### Finding the biaxial strain in the (111) plane that gives RbSnBr3 (cubic perovskite) a target in-plane stress

Goal: an in-plane stress of 0.16 GPa (tolerance 0.02 GPa) for RbSnBr3 (cubic perovskite), by adjusting the biaxial strain in the (111) plane. Method: PBE in GPAW. I can only run calculations at the following settings: -1, -0.5, +0.5 and +1 %.

The first run, at -1 %, gave -0.19 GPa. The value so far is too low. Since more stretching needs more tensile stress, I moved to -0.5 %, which gave -0.10 GPa. From a straight line through the last two runs I expected the target near +0.94 %. The run at +1 %, the nearest setting, gave 0.19 GPa. The target lies between the results at -0.5 % and +1 %, so I ran +0.5 % next. It gave 0.10 GPa. I found no setting that gives 0.16 GPa within the tolerance. The settings +0.5 % and +1 % are adjacent, and their results lie on either side of the target without reaching it. Of the two, +1 % comes closest with 0.19 GPa. Interpolating linearly, the target would be reached at about +0.83 %.